Setting the uniaxial stress of AlN (wurtzite) through control of strain along [0001] under uniaxial stress

For AlN (wurtzite), the strain along [0001] under uniaxial stress is sought at which the uniaxial stress comes to -2.93 GPa, with a tolerance of 0.60 GPa. Each run uses PBEsol as implemented in CP2K 2026.2. The available runs are restricted to the settings -2, -1, +1 and +2 %.

The initial run is made at +2 % and gives 6.26 GPa.
As the current value is too high and more stretching needs more tensile stress, the search moves to -1 %. The result there is -2.93 GPa.
The value is within the tolerance of the target, so the search stops here, after two runs in total.